### Finding the biaxial strain in the (001) plane that gives Si7Sn5 (Cm) a chosen volume per atom

This search uses PBEsol in SIESTA 5.4.2 to find the biaxial strain in the (001) plane at which Si7Sn5 (Cm) reaches a volume per atom of 25.55 Å³ within 0.06 Å³. Keep in mind that the search is limited to the settings -1, 0, +1 and +2 %, because runs can only be carried out at these.

At +1 %, the starting point, the calculation yields 26.24 Å³. The result so far is too high. Since stretching a crystal usually gives it more volume, the next setting should lie on the side that corrects this, so we ran 0 %, which gave 25.86 Å³. The last two runs define a straight line, and it meets the target at about −0.8 %. Since −1 % is the nearest setting we can use, we run there and find 25.51 Å³. This result meets the target within the tolerance, so we stopped the search at this point.